The shear strain between [100] and [001] is sought at which AlWS4 (Cmmm) has a mean nearest-neighbour distance of 2.3487 Å, with a tolerance of 0.0010 Å. Calculations with optPBE-vdW in VASP 6.6.1 decide the question. Runs can be performed at 0, +1.8, +3.6 and +5.4 %, and at no other setting.

At 0 % the calculation yields 2.3726 Å. With +3.6 %, the next run gives 2.3569 Å. This setting was chosen because the first run, made at the outermost available setting, gave a value above the target, which leaves settings on one side only. A straight line through the two most recent runs puts the target at roughly +5.5 %. The next run uses +5.4 %, the closest possible setting, and yields 2.3492 Å. The result lies within the tolerance, so the search ends here.